At which biaxial strain in the (010) plane does the volume per atom of Ta4WMo3N8 (C2/m) reach 10.366 Å³, within 0.020 Å³? PBEsol calculations in VASP answer this. Calculations are available only at 0, +0.75, +1.5 and +2.25 %.

Run one, at +2.25 %: 10.500 Å³. The current value is too high, and stretching a crystal usually gives it more volume. This points to +1.5 % as the next setting. It gives 10.412 Å³. Still short of the target after a step in the right direction. Going on to 0 % gives 10.230 Å³. The results at 0 % and +1.5 % bracket the target. A run at +0.75 % gives 10.321 Å³. The settings +0.75 % and +1.5 % are neighbours, and the target of 10.366 Å³ falls between their results. Neither is within tolerance. The best available is +0.75 %, with 10.321 Å³. Interpolation between the two suggests about +1.12 %.

All runs described above are listed below in the order they were made.

| strain (%) | volume per atom (Å³) |
|---|---|
| 2.25 | 10.500 |
| 1.5 | 10.412 |
| 0 | 10.230 |
| 0.75 | 10.321 |